**Setting the effective hole mass of MoS2 (P6_3/mmc) by number of layers**

Target: an effective hole mass of 0.912 mₑ, within 0.010 mₑ, for MoS2 (P6_3/mmc). Setting varied: number of layers. Method: non-SCC DFTB+LJ in DFTB+. Before these calculations, all structures had been relaxed with PBE+D3(BJ). The accessible settings are limited to 1, 2, 3 and 4 layers.

Starting at 3 layers, the value is 0.632 mₑ.

One run cannot show the direction for a value below the target. A run at 1 layer is added and gives 0.906 mₑ. That result meets the target of 0.912 mₑ within the tolerance. The search stops after two runs.